This part of the data set looks for a crystal among 9 crystals of three elements whose band gap is 3.0 eV, to within 0.1 eV. Candidates are calculated one after the other with PBEsol+D3(BJ) in PySCF. The crystal structures used here had already been relaxed with LDA before these calculations were run. Before any calculation of the target property, the mean atomic mass of every candidate was already available, as listed below.

```
candidate,structure,mean atomic mass (u)
Al3InN4,Pm-3m,31.5
InAlSb2,R3m,96.3
GeSnO4,Pmn2_1,42.6
AlInP2,R3m,50.9
Cd4Te3S,P-43m,108.1
SiGeO4,Pmn2_1,27.5
Cd2TeS,P-4m2,96.1
Cd4TeS3,P-43m,84.2
Al3AsP2,Imm2,36.3
```

Since earlier results for crystals of three elements show that those with a higher mean atomic mass mostly have a smaller band gap, the mean atomic mass served as a guide in choosing the next candidate.

1. The first candidate is Cd4TeS3, which gives 0.6 eV.
2. That result is too low, so the next candidate is a crystal with a lower mean atomic mass: SiGeO4, whose mean atomic mass is 27.5 u. It gives 3.0 eV.

That result matches the target of 3.0 eV, so this crystal is the one that was sought.